**Which biaxial strain in the (0001) plane brings the mean nearest-neighbour distance of TiMo3CN3 (P3m1) to a set value?**

Which biaxial strain in the (0001) plane gives TiMo3CN3 (P3m1) a mean nearest-neighbour distance of 2.138 Å, to within 0.001 Å? Runs with PBEsol in VASP settle the question. Only the settings -1.6, -0.8, 0, +0.8 and +1.6 % are available for runs.

You start at 0 % and obtain 2.145 Å.

So far the result is too high. We know that stretching a crystal usually moves its atoms apart. This tells us which side to search, and the next run uses -0.8 %, which gives 2.138 Å. That meets the target within the tolerance. The search ends here, after two runs.